**Finding the pressure that gives Pd (fcc) the wanted density**

We're searching for the pressure that gives Pd (fcc) a density of 12.178 g/cm³, plus or minus 0.020 g/cm³, by running PET-MAD-S 1.6 in UPET 0.3.1 at several settings. We can only run the calculation at a fixed set of settings, namely 0, 2.5, 5 and 7.5 GPa.

We start at 0 GPa and get 11.868 g/cm³. The value so far is too low. We know that pressure raises the density, so the next setting should lie on the side that corrects this. That points to 2.5 GPa, which gives 12.034 g/cm³.

A straight line through the last two results hits the target at roughly 4.7 GPa. The nearest setting to that is 5 GPa, which gives 12.188 g/cm³. That is within the tolerance, so the search ends here, after three runs.